Candidate search for a specified mean nearest-neighbour distance among crystals that contain lithium

Calculations with SevenNet-0 in SevenNet were run on one candidate at a time to find which of 10 crystals that contain lithium had a mean nearest-neighbour distance of 2.8529 Å, within 0.0100 Å. For each candidate, the mean atomic mass was known beforehand:

```
candidate   structure  mean atomic mass (u)
Ba2LiRuO6       Fm-3m                 47.87
LiLu2Pt       Heusler                137.99
Li3LaSbP         P3m1                 52.08
LiSc2Ir       Heusler                 72.27
Cs2LiInCl6       R-3m                 60.03
LiGa2Ir       Heusler                 84.65
CaLi4CdSn2       R-3m                 52.21
Li2CdSn       Heusler                 61.25
LiYRhSb         F-43m                 80.13
LiYbRhSb        F-43m                101.17
```

For crystals that contain lithium, earlier results indicated that mean nearest-neighbour distance mostly rose with mean atomic mass, with a higher mean atomic mass giving a larger mean nearest-neighbour distance. Candidates were chosen accordingly.

The search began with Ba2LiRuO6, whose mean nearest-neighbour distance came out as 2.1367 Å. To bring the value up toward the target, LiLu2Pt was taken next for its higher mean atomic mass of 137.99 u. The result was 2.9829 Å. To bring the value down toward the target, LiYbRhSb was taken next for its lower mean atomic mass of 101.17 u. The result was 2.8659 Å. Being too high, the value called for a crystal with a lower mean atomic mass. LiGa2Ir, at 84.65 u, was chosen and gave 2.6427 Å. The search ended without a match. Based on the results so far and the rule that guided the search, the wanted crystal was expected to have a mean atomic mass between 84.65 u and 101.17 u, but none of the untried candidates fell in that range. The closest result was that of LiYbRhSb, at 2.8659 Å.